Calculations with LDA in SIESTA 5.4.2 seek the biaxial strain in the (0001) plane at which the Fermi velocity of TiS2 (CdI2 type) equals 3.51 ×10⁵ m/s, within 0.02 ×10⁵ m/s. Runs can be made at 0, +0.5, +1 and +1.5 % only.

The first run is made at 0 %. The result is 3.77 ×10⁵ m/s. A result that is too high at an extreme setting leaves settings on one side only. The search therefore continued with +0.5 %. This run gave 3.65 ×10⁵ m/s. A straight line through the last two runs reaches the target at about +1.08 %. The nearest available setting is +1 %. It gives 3.51 ×10⁵ m/s. The result lies within the tolerance. No further runs were needed.